## Finding the thickness of a film with (010) faces that gives HfTiN (Cmmm) the wanted work function

We look for the thickness of a film with (010) faces at which HfTiN (Cmmm) has a work function of 3.617 eV, within 0.001 eV, and run PBEsol calculations in VASP to find it. We can run the calculations only at 3.7, 7.5, 11.2 and 14.9 Å.

We start at 14.9 Å and get 3.611 eV. Our first run sits at an extreme setting, and its value comes out too low. Only settings on one side remain, so we try 7.5 Å next, which gives 3.620 eV. We take 11.2 Å next, as the target lies between the values at 7.5 Å and 14.9 Å. This run gives 3.617 eV. This meets the target of 3.617 eV within the tolerance, which ends the search after three runs.